**Which of the films that contain cadmium has the wanted work function**

We search 12 films that contain cadmium for a work function of 4.222 eV, within 0.060 eV, calculating one candidate at a time with PBEsol in Quantum ESPRESSO.

Each candidate has already had its mean nearest-neighbour distance calculated, and these earlier results are summarised below.

| candidate | crystal structure | film | mean nearest-neighbour distance (Å) |
|---|---|---|---|
| Nb3Cd2(001) | – | 8 Å, Cd at the surface | 2.86 |
| ScCd3(0001) | P6_3/mmc | 9.6 Å | 2.99 |
| CdNiSn2(10-10) | P-3m1 | 3.7 Å | 2.59 |
| CdSiP2(11-20) | R3m | 5.9 Å | 2.28 |
| Mg2CdAu(110) | Heusler | 7.1 Å | 2.84 |
| ScCd(110) | CsCl type | 12.3 Å | 3.00 |
| CdIr4(10-11) | R-3m | 7.1 Å | 2.63 |
| MgSc2V2Cd(100) | Cmmm | 7.6 Å | 2.61 |
| Cd3Os4Si3(100) | C2/m | 14.0 Å | 2.51 |
| Cd3Cu2O5(001) | – | 12 Å, Cu at the surface | 2.19 |
| CdNiHg2Pb2(11-20) | R-3m | 9.3 Å | 2.69 |
| CdCuSe2(11-20) | R3m | 6.0 Å | 2.39 |

For films that contain cadmium, earlier results indicate that the mean nearest-neighbour distance and the work function mostly move in opposite directions, with a larger mean nearest-neighbour distance going with a smaller work function. We let this guide the search.

The first candidate is ScCd3(0001), whose work function comes out at 4.014 eV. Since the result is below the target, we turn to a crystal with a smaller mean nearest-neighbour distance, namely Nb3Cd2(001) (2.86 Å). It gives 4.211 eV. This crystal satisfies the target of 4.222 eV, which ends the search.